### Which of the films that contain copper has the wanted work function?

The task is to find which of 14 films that contain copper has a work function of 4.94 eV, within 0.08 eV. For this, the work function of one candidate after another is calculated with LDA, using GPAW. The mean nearest-neighbour distance of each candidate is known from earlier calculations and is listed in the following table.

| candidate | crystal structure | film | mean nearest-neighbour distance (Å) |
|---|---|---|---|
| CuAgF4(001) | P2_1/c | 8.0 Å | 1.8707 |
| Al4NiCu2Ag(110) | – | 8 Å, Ni at the surface | 2.3858 |
| Be3Cu(001) | C2/m | 12.8 Å | 2.1686 |
| Al2CuAg(110) | P4mm | 4.0 Å | 2.5664 |
| Al2CoCu(110) | P4/mmm | 4.0 Å | 2.4473 |
| CuS2(001) | Pa-3 | 8.6 Å | 2.1357 |
| Hf2Cu(110) | I4/mmm | 11.0 Å | 2.6875 |
| Al4CuPt(100) | I422 | 6.0 Å | 2.4743 |
| NiCu(0001) | – | 8 Å, Cu at the surface | 2.4188 |
| Al4CuRh(100) | I422 | 8.9 Å | 2.4533 |
| CuSe2(001) | Pa-3 | 6.0 Å | 2.3985 |
| CuO(10-10) | wurtzite | 8.1 Å | 1.8529 |
| Ga2Cu(001) | P4/mmm | 5.8 Å | 2.5897 |
| InCoCuAu(110) | F-43m | 4.3 Å | 2.5484 |

In earlier results for films that contain copper, crystals with a larger mean nearest-neighbour distance mostly showed a smaller work function. Candidates are therefore picked with this trend in mind. To begin with, the work function of Al2CuAg(110) is calculated. It is 4.59 eV. This result is too low, so a crystal with a smaller mean nearest-neighbour distance is chosen next: Al2CoCu(110), whose mean nearest-neighbour distance is 2.4473 Å. It gives 4.93 eV. Since the result is close enough to the target, 4.94 eV, this crystal is taken as the answer.